The maximum zone-centre phonon frequency without LO shift of crystals that contain lanthanum and the choice of a candidate

This search covers 12 crystals that contain lanthanum. The target is a maximum zone-centre phonon frequency without LO shift of 756.96 cm⁻¹, within 30.00 cm⁻¹, calculated with PBEsol in GPAW for one candidate at a time. Values of bulk modulus from prior calculations are available for all candidates:

```
candidate           bulk modulus (GPa)
LaIn3 (Cu3Au type)                60.0
LaYO3 (P3m1)                     133.1
LaLuO3 (P-3m1)                   139.2
LaLuO3 (P3m1)                    135.1
LaP (rock salt)                   77.9
LaCd (CsCl type)                  50.5
LaCeO3 (P3m1)                    127.9
LaHg (CsCl type)                  57.5
LaGa2 (P6/mmm)                    72.7
KLaSn2O6 (P4/mmm)                159.1
KLaZr2O6 (P4/mmm)                166.9
LaAs (rock salt)                  71.6
```

Earlier results for crystals that contain lanthanum show that those with a higher bulk modulus mostly have a higher maximum zone-centre phonon frequency without LO shift. This guides the choice of candidates.

1. The first candidate is LaCd, whose maximum zone-centre phonon frequency without LO shift comes out as 103.28 cm⁻¹.
2. Since the result is too low, KLaZr2O6 is chosen next for its higher bulk modulus of 166.9 GPa. The result is 751.65 cm⁻¹.

The crystal therefore meets the requirement, and the search stops after two runs.